# Selecting a crystal with a target maximum zone-centre phonon frequency without LO shift from crystals that contain tin

Calculations with PBEsol in VASP are used to search 11 crystals that contain tin for one whose maximum zone-centre phonon frequency without LO shift comes to 260.66 cm⁻¹, allowing a deviation of 20.00 cm⁻¹, with one candidate calculated at a time.

Earlier calculations have already provided the volume per atom for every candidate, and these values are collected below.

```
candidate   structure  volume per atom (Å³)
K2SnI4BrCl       I4mm                37.496
PdPtSn2         P-3m1                19.899
AgAuSn         I4/mmm                19.691
TiSnPb2O6        Amm2                13.103
Si4GeSn         I-4m2                22.561
NaSnP          P6_3mc                25.092
CoPdSn2         P-3m1                18.020
Hf3SnO8         P-43m                10.862
Sc2ZnSn        P4/mmm                19.864
CdSnO3            R3c                12.492
ZnSnBi2O6          R3                13.382
```

Earlier results for crystals that contain tin show that those with a larger volume per atom mostly have a lower maximum zone-centre phonon frequency without LO shift, and this trend guides the choice of candidates.

The search opens with Hf3SnO8, for which the maximum zone-centre phonon frequency without LO shift comes to 713.08 cm⁻¹. The result is too high, so a candidate with a larger volume per atom is needed, and NaSnP, at 25.092 Å³, gives 319.08 cm⁻¹. Since this is too high, a crystal with a larger volume per atom is taken next: K2SnI4BrCl, with a volume per atom of 37.496 Å³, which gives 268.04 cm⁻¹. With this result, the crystal in question is identified as the one that was sought, after three runs in total.